**Target density of BaZrSi3O9 (P-6c2): scan over biaxial strain in the (0001) plane**

This search looked for the biaxial strain in the (0001) plane at which BaZrSi3O9 (P-6c2) had a density of 3.727 g/cm³, within 0.010 g/cm³. All runs used rigid-ion Morse in LAMMPS 22 Jul 2025. Runs were limited to -4.5, -3, -1.5 and 0 %, and the answer was sought among these settings only.

We started at -4.5 %, which gave 3.897 g/cm³. The next setting followed from physics: stretching a crystal usually lowers its density. As the value was too high, we ran -3 %, which gave 3.826 g/cm³.

The last two runs, joined by a straight line, pointed to about -0.9 %. The next run was therefore made at -1.5 %, the nearest available setting, and gave 3.755 g/cm³. The change was in the right direction but too small, so we went on to 0 % and obtained 3.687 g/cm³. The results for -1.5 % and 0 % lay on opposite sides of 3.727 g/cm³, and these two settings are next to each other in the list, so no further setting was left to try. Neither result was within the tolerance. The closest was -1.5 %, giving 3.755 g/cm³, and a straight-line estimate between them came to about -0.9 %.